To find the pressure that gives TaNbO4 (Cmmm) a lattice parameter b of 6.89 Å within 0.01 Å, I ran a series of PBEsol calculations with Quantum ESPRESSO. Only a fixed set of settings could be run, namely 0, 5, 10 and 20 GPa.

The starting point was 0 GPa, where the value came out as 6.98 Å. It is known that pressure usually shortens the lattice parameters. Because the current value was too high, this pointed to 10 GPa as the next setting, and the run there gave 6.91 Å. The direction was correct, the distance not. At 20 GPa, further along, the result was 6.85 Å. This search found no suitable setting. For the neighbouring settings 10 GPa and 20 GPa, the results lie on either side of 6.89 Å, each outside the tolerance. I take 10 GPa, at 6.91 Å, as the closest, and linear interpolation suggests about 13.3 GPa.